### Search over biaxial strain in the (001) plane for the target mean nearest-neighbour distance of MgMoPb2O6 (I4/m)

This search looks for the biaxial strain in the (001) plane at which the mean nearest-neighbour distance of MgMoPb2O6 (I4/m) comes to 2.089 Å, within 0.001 Å, using PBE in VASP. The search is limited to the settings -3, -2, -1 and 0 %.

We start at -2 % and obtain 2.083 Å.

The value so far is too low. Since stretching a crystal usually moves its atoms apart, the search moves to -1 %, which gives 2.089 Å.

The result matches the target of 2.089 Å within the tolerance, and the search stops after two runs.